## Search over strain along [001] under uniaxial stress for the target mean nearest-neighbour distance of ZrCu (Cmcm)

The task is to determine the strain along [001] under uniaxial stress that brings the mean nearest-neighbour distance of ZrCu (Cmcm) to 2.660 Å within 0.002 Å. All runs use PBEsol in GPAW 26.7.0. The set of permitted settings is 0, +1, +2 and +3 %. Runs outside this set are not possible.

The search starts at 0 %, which gives 2.619 Å.

The current value is too low. Since stretching a crystal usually moves its atoms apart, the next run uses +2 %. It gives 2.646 Å.

Drawing a straight line through the last two points puts the target near +3.0 %. The run at +3 %, the closest available setting, gives 2.661 Å.

The result meets the target of 2.660 Å within tolerance. The search ends after three runs.